Target density of states near the Fermi level within crystals of space group Fm-3m that contain oxygen

We want a crystal with a density of states near the Fermi level of 0.46 states/eV per atom, within 0.01 states/eV per atom, from a list of 10 crystals of space group Fm-3m that contain oxygen. Method: PBE, program: GPAW, one candidate per run. For a start, here is the mean nearest-neighbour distance of each candidate from earlier calculations.

```
candidate  mean nearest-neighbour distance (Å)
Sr2TaSnO6                                2.208
TaRuPb2O6                                2.174
Ba2TiNbO6                                2.207
Sr2MnCoO6                                2.084
Ba2MgIrO6                                2.159
MgIrPb2O6                                2.121
ZrNbPb2O6                                2.209
Sr2OsGeO6                                2.094
La2TiCoO6                                2.114
Ba2CoMoO6                                2.150
```

Earlier results for crystals of space group Fm-3m that contain oxygen show that those with a larger mean nearest-neighbour distance mostly have a lower density of states near the Fermi level, which helps pick the next candidate. The first run is Ba2MgIrO6, giving 0.33 states/eV per atom. That falls short. Trying a smaller mean nearest-neighbour distance with MgIrPb2O6 (2.121 Å) gives 0.58 states/eV per atom. Going by a linear estimate, the target sits at a mean nearest-neighbour distance of about 2.139 Å. We ran Ba2CoMoO6 (2.150 Å), the closest left, and got 0.46 states/eV per atom. This one fits 0.46 states/eV per atom within the tolerance, so the search ends here after three runs.